**Finding the share of Ti replaced by Al that gives TiB2 (P6/mmm) a chosen Young's modulus**

At which share of Ti replaced by Al does the Young's modulus of TiB2 (P6/mmm) reach 555.4 GPa, within 10.0 GPa? Calculations with PET-OMAD-S in UPET 0.3.1 answer this. Calculations are available only at 0, 33.3, 66.7 and 100 %.

The first result, at 66.7 %, is 381.5 GPa. Too low, but a single run gives no direction. A second run at 100 % gives 264.5 GPa.

Wrong direction: the next run, at 0 % on the other side, gives 555.1 GPa. The result is within the tolerance, and no further run is needed.